We searched for the share of Ti replaced by Hf that gave ZrTi3O8 (C2/m) a band gap of 2.54 eV, within 0.09 eV. The calculations used PBE in ABINIT 10.8.3. The available settings were 0, 33.3, 66.7 and 100 %. No others could be used.

The first run was at 33.3 %. It gave 2.17 eV. This was too low. With one run only, the direction was unknown. A run at 66.7 % gave 2.49 eV. That fell within the tolerance. No further run was needed.